Here we search among 11 crystals of space group Pca2_1 for a minimum direct gap of 3.984 eV. A result within 0.100 eV counts as a match. We calculate the candidates one after another with PBEsol in Quantum ESPRESSO.

Here are the candidates together with their volumes per atom, taken from earlier calculations.

```
candidate  volume per atom (Å³)
ZrO2                      11.22
InAlN2                    12.67
AlBN2                      7.82
LiSiNO                     9.81
ScAlN2                    11.65
ZrS2                      19.42
GaAlN2                    10.91
IrSbSe                    19.71
PtGeSe                    18.16
ZrSe2                     22.43
IrSbS                     18.25
```

Earlier results for crystals of space group Pca2_1 show that those with a larger volume per atom mostly have a smaller minimum direct gap. We can use this to guide our choice among the candidates.

1. The first candidate is ZrSe2. Its minimum direct gap comes out as 0.720 eV.
2. Since the value is too low, a crystal with a smaller volume per atom is chosen next. This is ScAlN2, with 11.65 Å³, and it gives 1.450 eV.
3. Too low. So the next pick has a smaller volume per atom. AlBN2, with 7.82 Å³, gives 4.322 eV.
4. A linear estimate from the last two results suggests a volume per atom of about 8.27 Å³. Among the crystals still left, LiSiNO is nearest, at 9.81 Å³. Its result is 5.512 eV.
5. This is further from the target than before, which the rule of thumb did not predict for LiSiNO. Clearly, other things besides the volume per atom play a part. We keep searching. To bring the value down, a crystal with a larger volume per atom is needed. ZrO2, with a volume per atom of 11.22 Å³, gives 3.976 eV.

That is within the tolerance, which means we have found the crystal we wanted.